Screening films that contain gallium for a set value of minimum direct gap

Goal: find which of 10 films that contain gallium has a minimum direct gap of 2.73 eV, within 0.08 eV. Candidates are calculated one at a time with r2SCAN in the unnamed plane-wave code.

For each candidate, the mean nearest-neighbour distance from earlier calculations is listed below.

```
candidate            crystal structure                     film  mean nearest-neighbour distance (Å)
TaGaO4(010)                       P2/c                   16.7 Å                                 1.90
Ga3As2P(100)                      Imm2                    7.9 Å                                 2.37
Ga2In3As5(11-20)                   R3m                    8.4 Å                                 2.51
AlGa2SbAs2(11-20)                 P3m1                    4.1 Å                                 2.43
AlGaAsN(11-20)                    P3m1                    3.6 Å                                 1.95
GaInAsN(11-20)                     R3m                    3.8 Å                                 2.04
Li5Ga5Te8Se2(11-20)                  –  11 Å, Se at the surface                                 2.51
GaIn3Te4(100)                    I-42m                    8.3 Å                                 2.85
Sc3GaN4(100)                    I4/mmm                    6.7 Å                                 2.16
Ga4BSb2As3(11-20)                  R3m                    6.0 Å                                 2.39
```

Earlier results show that for films that contain gallium the mean nearest-neighbour distance and the minimum direct gap mostly move in opposite directions: a larger mean nearest-neighbour distance, a smaller minimum direct gap. The choice follows this rule.

Run 1, Li5Ga5Te8Se2(11-20): 1.10 eV.

Below target. The next candidate, GaInAsN(11-20), has a smaller mean nearest-neighbour distance of 2.04 Å and gives 2.17 eV.

Too low. We move to a smaller mean nearest-neighbour distance and take TaGaO4(010) (1.90 Å), which gives 3.83 eV.

Linear estimate from the last two results: mean nearest-neighbour distance about 1.99 Å. Nearest remaining: AlGaAsN(11-20), with 1.95 Å, giving 2.74 eV.

This is the crystal that was looked for, and the search ends.